A prescribed volume per atom for Ga3AlAs4 (I-42m) and the biaxial strain in the (100) plane required to reach it

It is asked at which biaxial strain in the (100) plane the volume per atom of Ga3AlAs4 (I-42m) reaches 23.16 Å³, within 0.02 Å³. The question is answered by calculations with r2SCAN in VASP 6.6.1. The settings open to calculation are restricted to 0, +0.5, +1 and +1.5 %.

The search is begun at +1 %, where 23.03 Å³ is obtained.

The value obtained so far is too low. Since stretching a crystal usually gives it more volume, the next run is made at +1.5 %, which gives 23.16 Å³. With this result the target of 23.16 Å³ is reached within the tolerance, and the search is ended.